## Finding the biaxial strain in its plane that gives Sb2Te3 (single layer) a chosen band gap

We want to find the biaxial strain in its plane at which Sb2Te3 (single layer) has a band gap of 0.92 eV, give or take 0.02 eV. To get there we run HSE06@PBE calculations in GPAW 26.7.0. Before any of this, the structures had already been relaxed with PBE. The list of possible settings is short: -2, -1, 0, +1 and +2 %. Nothing outside that list can be run.

The first run is at 0 %, and it gives 1.04 eV. The result is too high, and we need a second point to know which way to move. At +2 % we get 0.87 eV. If we draw a straight line through the last two points, it hits the target near +1.4 %. So we run at +1 %, the closest available setting, and get 0.96 eV. The target lies between the results for +1 % and +2 %, which are neighbouring settings, but neither result is within the tolerance. The closest is +1 %, with 0.96 eV. A straight line between the two results reaches 0.92 eV at about +1.4 %.

Here are all the runs described above, in the order they were made.

| strain (%) | band gap (eV) |
|---|---|
| 0 | 1.04 |
| 2 | 0.87 |
| 1 | 0.96 |